For KCaZrTaO6 (F-43m), the question is which pressure brings the minimum direct gap to 4.674 eV, within 0.004 eV. This is answered by calculations with HSE06@PBE in GPAW. The calculations start from structures that had been relaxed with r2SCAN. Runs are limited to 0, 2, 4, 6 and 8 GPa, and no intermediate settings are available.

Starting at 0 GPa, we obtain 4.611 eV.

At the extreme setting used first, the value was too low. Settings on one side are therefore the only ones left, and 2 GPa was tried next. It gave 4.634 eV.

From the last two runs, a linear estimate puts the target at roughly 5.5 GPa. The run at 6 GPa, the nearest available setting, gives 4.673 eV.

This agrees with the target of 4.674 eV within the tolerance, and the search ends after three runs.